At which biaxial strain in the (110) plane does the mean nearest-neighbour distance of Nb8Ni2SiSn (P422) reach 2.559 Å, within 0.001 Å? We answer this with PBEsol calculations in VASP. Calculations are available only at 0, +0.75, +1.5 and +2.25 %.

A first calculation at +1.5 % yields 2.568 Å. With the value too high, the next step follows from physics: stretching a crystal usually moves its atoms apart. Hence +0.75 %, giving 2.559 Å. This satisfies the tolerance, and the search is complete after two runs.